This example shows how to search 12 crystals of space group P3m1 that contain sulfur for a lattice parameter a of 4.32 Å, to within 0.02 Å, by calculating the lattice parameter a of one candidate at a time with LDA in ABINIT. Before we start, here is the mean atomic mass of each candidate, which is known in advance.

| candidate | mean atomic mass (u) |
|---|---|
| Zn2HgS3 | 71.3 |
| Mg2HgS3 | 57.6 |
| Cd2HgTeS2 | 102.9 |
| Be2HgS3 | 52.5 |
| Cd2HgS3 | 86.9 |
| ZrSeS | 67.4 |
| HfSeS | 96.5 |
| Sn3TeSeS | 99.1 |
| SnSeS | 76.6 |
| Ge3TeSeS | 76.1 |
| Mg3ZnS4 | 33.3 |
| Pb3TeSeS | 143.4 |

In earlier results for crystals of space group P3m1 that contain sulfur, the mean atomic mass and the lattice parameter a mostly rise together, with a higher mean atomic mass going with a larger lattice parameter a. This tells us which candidate to pick.

Our first calculation is for Mg3ZnS4, and it gives 3.90 Å. That is too low, so we pick a crystal with a higher mean atomic mass: SnSeS, whose mean atomic mass is 76.6 u. It gives 3.72 Å. Against the rule of thumb, SnSeS takes us further from the target. This shows that mean atomic mass is not the only thing that matters, but we continue. Since the value is too low, we look for a higher mean atomic mass. Pb3TeSeS has 143.4 u, and its result is 4.31 Å. This is close enough, so this crystal is our answer after three runs.